Calculations with MACE-MPA-0 in MACE 0.3.16, one candidate at a time, are used to find which of 12 crystals of space group P4/mmm has a longitudinal speed of sound of 6.86 km/s, within 0.08 km/s. The following table gives the known mean atomic mass of each candidate.

| candidate | mean atomic mass (u) |
|---|---|
| NaLaSn2O6 | 49.53 |
| SrCdO2 | 58.01 |
| SrMgO2 | 35.98 |
| Sr3Hf2TaO9 | 62.99 |
| KSrNb2O6 | 40.85 |
| RbLaSn2O6 | 55.78 |
| MgZr2As3Cl | 66.71 |
| Ba2SrBiP | 120.45 |
| KLaSn2O6 | 51.14 |
| Ba2TaOsO6 | 74.18 |
| BaTa2PbO6 | 80.24 |
| MnFeNiPt | 91.14 |

For crystals of space group P4/mmm, earlier results suggest that the longitudinal speed of sound tends to be lower when the mean atomic mass is higher. We let this guide the search.

For the first candidate, Ba2SrBiP, we obtain a longitudinal speed of sound of 3.10 km/s.

The result is below the target. The next candidate should have a lower mean atomic mass, so we take SrMgO2 (35.98 u) and obtain 6.86 km/s.

Since this crystal meets the target, the search is finished after two runs.